## Finding a crystal with a chosen maximum gap near the Fermi level among point defects in crystals that contain gallium

There are 14 point defects in crystals that contain gallium to choose from. We want one whose maximum gap near the Fermi level is 1.85 eV, within 0.07 eV, and we calculate one candidate at a time with PBE in VASP. The change in volume per atom of each candidate has been calculated before. These results are collected below.

| candidate | crystal structure | defect | change in volume (%) |
|---|---|---|---|
| AlGaO3 | C2/m | 8.33% N | 1.5 |
| Ga4GeO8 | C2/m | Zn-doped, cell of 26 atoms | 1.3 |
| Ga5In3N8 | P3m1 | 11.1% Zn | −1.4 |
| AlGa4InN6 | P3m1 | C-doped, cell of 48 atoms | 0.5 |
| Al3GaS6 | R3 | 16.7% P | 2.5 |
| AlGaB4N6 | P3m1 | 25% Si | 7.6 |
| Al3Ga3AsP5 | Cm | Sn-doped, cell of 24 atoms | 2.5 |
| Ga4Ag4TeSeS6 | P1 | 25% Mg | 1.3 |
| InGaZnO4 | R3m | 3.57% F | 1.3 |
| Al5GaN6 | P31m | Pb-doped, cell of 36 atoms | 4.1 |
| AlGa2N3 | Cm | 8.33% S | 6.5 |
| GaAlN2 | C222 | Ge-doped, −0.5% biaxial strain in the (110) plane, cell of 32 atoms | 0.9 |
| Ga3As2P | P3m1 | Be-doped, cell of 24 atoms | −2.7 |
| GaPO4 | I-4 | As-doped, cell of 30 atoms | 1.7 |

We can make use of earlier results for point defects in crystals that contain gallium. In those, the change in volume per atom and the maximum gap near the Fermi level mostly rise together, so a larger change in volume per atom points to a larger maximum gap near the Fermi level.

First in line is C-doped AlGa4InN6. The calculated maximum gap near the Fermi level is 0.94 eV. That is too low, so next we pick a crystal with a larger change in volume per atom: Al3GaS6 with 16.7% P, at 2.5 %. It gives 1.03 eV. The value is below the target. We therefore choose Pb-doped Al5GaN6, which has a larger change in volume per atom of 4.1 %, and obtain 1.82 eV. This crystal meets the target of 1.85 eV. The search took three runs.